## Finding the strain along [100] under uniaxial stress that gives Ba3Ti2TaO9 (P4/mmm) the wanted maximum atomic spin moment

To find at which strain along [100] under uniaxial stress the maximum atomic spin moment of Ba3Ti2TaO9 (P4/mmm) comes to 0.17 μB, within 0.01 μB, we ran calculations with PBE in VASP 6.6.1. The available settings are limited to -4.5, -3, -1.5 and 0 %, and no runs are possible between or beyond them.

The first run, at 0 %, gives 0.23 μB.
The starting setting sat at the edge of what is available, and the value it produced is too high. That leaves only settings on one side. Running -3 % next gives 0.17 μB.
The value falls within the tolerance of the target, which completes the search in two runs.